## Finding the biaxial strain in its plane that gives NbSeS (single layer) a chosen minimum optical phonon frequency

What biaxial strain in its plane brings the minimum optical phonon frequency of NbSeS (single layer) to 150.9 cm⁻¹? We accept anything within 0.4 cm⁻¹ and find it with PBE calculations in GPAW. The settings we can run are -0.75, 0, +0.75 and +1.5 %, and those are the only ones available to us.

We begin at 0 %, which gives 153.4 cm⁻¹. The result is too high, and we need a second point to know which way to move. At -0.75 % we get 155.8 cm⁻¹. From the last two runs, a linear estimate says about +0.78 %. We go to +0.75 %, as close as we can get, and the result is 150.7 cm⁻¹. That is within the tolerance, and the search stops after three runs.